Finding a suitable effective electron mass among crystals that contain antimony

We ask which of 10 crystals that contain antimony has an effective electron mass of 0.05 mₑ, within 0.01 mₑ. The effective electron mass is calculated with r2SCAN in VASP 6.6.1, one candidate at a time.

For each candidate, the table below lists the band gap obtained in earlier calculations.

```
candidate             band gap (eV)
Al4SbAs3 (Pmm2)                 1.2
Al2In4Sb3As3 (C2)               0.6
Al3In2Sb5 (Imm2)                1.0
Al2Ga2Sb3As (R3m)               0.7
Al2GaIn5Sb2P6 (Fmm2)            0.7
SrMg2Sb2 (P-3m1)                1.3
Mg2Ge2Sb3As (C2)                0.7
ZnSiSb2 (I-42d)                 0.8
Al3Sb2As (I-4m2)                1.3
Al3GaSb3As (Pm)                 0.9
```

Earlier results for crystals that contain antimony show that those with a larger band gap mostly have a larger effective electron mass. This trend guides the choice among the candidates.

For Al3In2Sb5, the first candidate, the calculated effective electron mass is 0.07 mₑ. Since the value is too high, we move to a crystal with a smaller band gap, namely Al3GaSb3As at 0.9 eV. Its result is 0.19 mₑ. For Al3GaSb3As, the value moved the wrong way despite its band gap, which shows that other factors play a part. The search goes on. As the value is too high, the next candidate should have a smaller band gap. For Al2Ga2Sb3As, with 0.7 eV, the calculation gives 0.13 mₑ. This is too high, so a crystal with a smaller band gap is chosen next: Al2In4Sb3As3, with a band gap of 0.6 eV. It gives 0.05 mₑ. The search thus ends with this crystal, which matches the target of 0.05 mₑ within the tolerance. In total it took four runs.